Here is the question. Which of these 10 crystals that contain silicon has a transverse speed of sound of 3.2 km/s, within 0.1 km/s? We calculate the transverse speed of sound one candidate at a time, with PBEsol in VASP 6.6.1.

We start from what earlier calculations give us. That is the volume per atom of every candidate, listed below.

| candidate | structure | volume per atom (Å³) |
|---|---|---|
| CoRuSi | half-Heusler | 13.384 |
| Si7Sn | P3m1 | 21.565 |
| MgSiO3 | Cm | 9.905 |
| VNiSi | half-Heusler | 13.272 |
| NaLiSi4N6 | Cm | 10.242 |
| TaPdSi | Pnma | 14.754 |
| Li2HgSiTe3S | Cm | 26.997 |
| SiO2 | Ima2 | 18.214 |
| FeSi | CsCl type | 10.205 |
| Si2Sn | P3m1 | 24.523 |

We can lean on earlier results for crystals that contain silicon. In those, the transverse speed of sound is mostly lower where the volume per atom is larger. So we pick candidates with that in mind. We calculate MgSiO3 first and get 3.4 km/s. That is too high. So we want a crystal whose volume per atom is larger. We take NaLiSi4N6, with a volume per atom of 10.242 Å³. It gives 6.2 km/s. With NaLiSi4N6, we got further from the target. The rule of thumb did not hold here. The volume per atom clearly is not the whole story. Since the result was above the target, I moved to a larger volume per atom and took Si2Sn (24.523 Å³). This gave 3.2 km/s. That is close enough to the target. This crystal is the one, and it took three runs to find.